## Adjusting the pressure to obtain a given density in Ni (bcc)

The aim here is to find the pressure that gives Ni (bcc) a density of 9.80 g/cm³ within 0.02 g/cm³. All calculations were done with LDA in Quantum ESPRESSO. Only 0, 2.5, 5 and 10 GPa can be used as settings.

A first run at 0 GPa results in 9.72 g/cm³.

I found the value to be too low. As pressure raises the density, the next setting to try was 2.5 GPa, and it gave 9.80 g/cm³.

That is close enough to the target of 9.80 g/cm³, and no further runs were needed.